# Finding the biaxial strain in the (0001) plane at which ZnCdSeS (R3m) reaches a target density

Target: a density of 4.871 g/cm³ for ZnCdSeS (R3m), within 0.007 g/cm³. Setting to vary: biaxial strain in the (0001) plane. Each value is calculated with PET-OMat-S in UPET 0.3.1. Runs are possible only at -1, -0.5, 0, +0.5 and +1 %.

The first run is at 0 %. It gives 4.826 g/cm³. The value so far is too low. Since stretching a crystal usually lowers its density, the next setting is -1 %. It gives 4.891 g/cm³. The linear estimate from the last two runs is about -0.69 %. We take -0.5 %, the closest available setting. The result is 4.858 g/cm³. Result: no setting works. -1 % and -0.5 % sit next to each other and bracket 4.871 g/cm³. Neither is close enough. The nearest is -0.5 % at 4.858 g/cm³. Interpolating linearly between them gives about -0.70 %.